## Which pressure gives Ba2SnPbO6 (P4/mmm) the volume per atom we want

Using MACE-MPA-0 in MACE, we look for the pressure at which Ba2SnPbO6 (P4/mmm) reaches a volume per atom of 14.51 Å³, allowing 0.05 Å³ either way. Runs can only be done at the following settings: 0, 2.5, 5 and 10 GPa.

At 0 GPa, the first calculation gives 15.59 Å³. We know that pressure lowers the volume per atom. With the current value too high, that points toward 5 GPa, which comes out at 14.99 Å³.

From a straight line through the last two points, the target should be at roughly 9.0 GPa. At 10 GPa, the nearest setting, we get 14.51 Å³. That lands within the tolerance, so we are done after three runs.